# A search among crystals of three elements for a chosen minimum direct gap

We search 12 crystals of three elements for a crystal whose minimum direct gap is 0.673 eV to within 0.080 eV. Each candidate is calculated separately with revPBE+D3(BJ), using VASP. Before these calculations, all structures were relaxed with a different method, PBE+D3(BJ). For all candidates, the mean atomic mass is known in advance:

```json
[
  {"candidate": "Ga2SeS (P-6m2)", "mean atomic mass (u)": 63},
  {"candidate": "GaIn3S4 (P3m1)", "mean atomic mass (u)": 68},
  {"candidate": "ZnSnSe2 (R3m)", "mean atomic mass (u)": 86},
  {"candidate": "BaSnF4 (P4/nmm)", "mean atomic mass (u)": 55},
  {"candidate": "Bi4SeS5 (Pm)", "mean atomic mass (u)": 108},
  {"candidate": "Ga3Te2Se (C2/m)", "mean atomic mass (u)": 91},
  {"candidate": "BiSbBr6 (C2)", "mean atomic mass (u)": 101},
  {"candidate": "GaIn3Se4 (P3m1)", "mean atomic mass (u)": 91},
  {"candidate": "Ga2TeSe (R3m)", "mean atomic mass (u)": 87},
  {"candidate": "CdSbSe3 (C2/m)", "mean atomic mass (u)": 94},
  {"candidate": "ZnGa2S4 (R-3m)", "mean atomic mass (u)": 48},
  {"candidate": "SiGeN2 (P3m1)", "mean atomic mass (u)": 32}
]
```

For crystals of three elements, earlier results suggest that the minimum direct gap is mostly smaller where the mean atomic mass is higher. We use this as a guide.

The first candidate is ZnGa2S4, and its minimum direct gap comes out as 1.265 eV.

Because the last result is too high, the next choice is Ga2SeS, a crystal with a higher mean atomic mass (63 u). It gives 1.135 eV.

Since the result is above the target, the next candidate should have a higher mean atomic mass. We choose GaIn3S4 (68 u), which gives 0.946 eV.

This is too high, so we move to a crystal with a higher mean atomic mass: ZnSnSe2, with 86 u. It gives 0.734 eV.

The result is within the tolerance, so this is the crystal we were looking for.